## Target formation energy in crystals that contain tungsten

Target: a formation energy of -0.3019 eV/atom, within 0.0300 eV/atom. Candidates: 9 crystals that contain tungsten. Method: r2SCAN+D3(BJ) in GPAW 26.7.0, one candidate at a time. The following table gives the known mean nearest-neighbour distance of the candidates. All values are from earlier calculations.

```
candidate	structure	mean nearest-neighbour distance (Å)
TaNbW2Se7S	Pm	2.52
WMo3Te7S	Pm	2.68
Ta2WMoS8	Pmm2	2.42
ReWSe2S2	P3m1	2.43
TiWSe4	Pmma	2.53
NbW3Se8	Pmm2	2.53
NbWSe2S2	Pm	2.46
PtWTe4	P2_1/m	2.69
W2Se3S	Cm	2.46
```

For crystals that contain tungsten, earlier results link the two properties. Those with a larger mean nearest-neighbour distance mostly have a higher formation energy. The next candidate is chosen on this basis. First candidate: Ta2WMoS8. Result: -1.1485 eV/atom. This falls short. The next candidate, PtWTe4, has a larger mean nearest-neighbour distance of 2.69 Å. Its result is -0.1946 eV/atom. By a straight line through the last two points, the target lies at a mean nearest-neighbour distance near 2.66 Å. We pick WMo3Te7S, with 2.68 Å. It gives -0.3050 eV/atom. The search is complete. This is the crystal it was looking for.